**The minimum direct gap of crystals of space group P4/mmm and the search for a target value**

The question is which of 8 crystals of space group P4/mmm reaches a minimum direct gap of 0.757 eV, to within 0.070 eV. Each candidate is calculated in turn using PW91 in SIESTA 5.4.2.

The formation energy of each candidate is known from earlier calculations and is listed in the table below.

```
candidate,formation energy (eV/atom)
BaHfAl2O6,-2.95
Sr2ZrSnO6,-2.80
SrCaSn2O6,-2.13
BaTi2PbO6,-2.87
BaSrTi2O6,-3.33
BaCaTi2O6,-3.28
SrCaZr2O6,-3.36
Sr2ZrHfO6,-3.45
```

Among crystals of space group P4/mmm, a higher formation energy has mostly come with a smaller minimum direct gap in earlier results. The search used this to decide which candidate to try.

Sr2ZrHfO6 is calculated first, with a result of 3.691 eV. Because this is too high, we move to a higher formation energy and calculate SrCaSn2O6, whose formation energy is -2.13 eV/atom. This gives 0.712 eV. The search stopped here, since this crystal gives the required value within the tolerance.